### A target minimum direct gap sought across crystals that contain gallium

Calculations with HSE06@PBE in GPAW are used to find, among 15 crystals that contain gallium, one whose minimum direct gap equals 2.598 eV within 0.200 eV. One candidate is calculated at a time. Before the present calculations, each structure was relaxed with PBE. Listed below is the mean atomic mass of each candidate, which is known beforehand.

```json
[
  {"candidate": "LaGa2BiO6 (I-42m)", "mean atomic mass (u)": 58.3},
  {"candidate": "AlGaIn2S6 (P-6m2)", "mean atomic mass (u)": 51.9},
  {"candidate": "AlGa4InN6 (P3m1)", "mean atomic mass (u)": 42.1},
  {"candidate": "LiGaO2 (P3m1)", "mean atomic mass (u)": 27.2},
  {"candidate": "AlGaIn2P4 (Pm)", "mean atomic mass (u)": 56.3},
  {"candidate": "AlGa5N6 (Cm)", "mean atomic mass (u)": 38.3},
  {"candidate": "Al4GaBN6 (Cm)", "mean atomic mass (u)": 22.7},
  {"candidate": "AlGa4P5 (Cm)", "mean atomic mass (u)": 46.1},
  {"candidate": "Ga2In3As2P3 (Imm2)", "mean atomic mass (u)": 72.7},
  {"candidate": "KGaF4 (I-4m2)", "mean atomic mass (u)": 30.8},
  {"candidate": "AlGaO3 (R3)", "mean atomic mass (u)": 28.9},
  {"candidate": "Ga2AsP (P2_1/m)", "mean atomic mass (u)": 61.3},
  {"candidate": "AlGa3S6 (Cm)", "mean atomic mass (u)": 42.9},
  {"candidate": "Al2GaInP4 (Pm)", "mean atomic mass (u)": 45.3},
  {"candidate": "AlGaCdS4 (P2)", "mean atomic mass (u)": 48.2}
]
```

In earlier results for crystals that contain gallium, the minimum direct gap was mostly smaller when the mean atomic mass was higher. This tendency is used to select among the candidates.

The first candidate is Al4GaBN6, with a minimum direct gap of 4.762 eV. As the result exceeds the target, the next candidate should have a higher mean atomic mass. AlGa5N6, with 38.3 u, yields 3.310 eV. A linear estimate from the last two results places the target near a mean atomic mass of 45.9 u. The closest remaining candidate is AlGa4P5, at 46.1 u, which yields 2.668 eV. AlGa4P5 gives 2.668 eV, which meets the target of 2.598 eV, after three runs.